For BN (P-6m2), we look for the biaxial strain in the (0001) plane giving a band gap of 5.94 eV, accepting results within 0.01 eV. The calculations use G0W0@PBE in VASP. The crystal structures were relaxed beforehand with rev-vdW-DF2. No intermediate settings are available, as runs are limited to -1.6, -0.8, 0, +0.8 and +1.6 %.

The first run, at -1.6 %, gives 6.09 eV.

The first run used a setting at the end of the available range, and its result was too high. Only settings on one side therefore remain, and the next to try is 0 %, which gives 5.96 eV.

The last step went the right way but not far enough, so the next run is at +1.6 %. It gives 5.83 eV.

The target is enclosed by the results at 0 % and +1.6 %. An intermediate setting, +0.8 %, returns 5.90 eV.

The workflow reports no suitable setting. The target, 5.94 eV, falls between the results of the adjacent settings 0 % and +0.8 %, and neither is within the tolerance. 0 % is the closer, giving 5.96 eV. A linear estimate puts the crossing at about +0.27 %.

The following table records each of the runs in turn, from first to last.

\begin{tabular}{lr}
\hline
strain (\%) & band gap (eV) \\
\hline
-1.6 & 6.09 \\
0 & 5.96 \\
1.6 & 5.83 \\
0.8 & 5.90 \\
\hline
\end{tabular}